This section finds the share of Zr replaced by Hf giving ScZr3N (Cmcm) a volume per atom of 18.75 Å³, within 0.04 Å³, using PBE calculations in SIESTA 5.4.2. Calculations are available only at 0, 33.3, 66.7, 83.3 and 100 %.

At 66.7 %, the first calculation yields 18.85 Å³.

Above target, direction unknown. Next run at 100 %: 18.63 Å³.

A linear estimate based on the last two runs gives 82 %. The closest available setting is 83.3 %. It yields 18.74 Å³.

That lies within the tolerance, so no further runs are made.